At which biaxial strain in the (001) plane does the density of Fe6CoNi5 (P4/mmm) reach 8.761 g/cm³, within 0.010 g/cm³? We answer this with PBEsol calculations in VASP. Only the settings 0, +1, +2 and +3 % can be used.

First run: 0 %, giving 8.833 g/cm³.

The value so far is too high. Since stretching a crystal usually lowers its density, the next setting is +2 %. It gives 8.694 g/cm³.

A linear estimate from the last two runs puts the target near +1.0 %. We run at +1 %, the closest setting, and get 8.760 g/cm³.

The target is met within the tolerance, and the search is complete.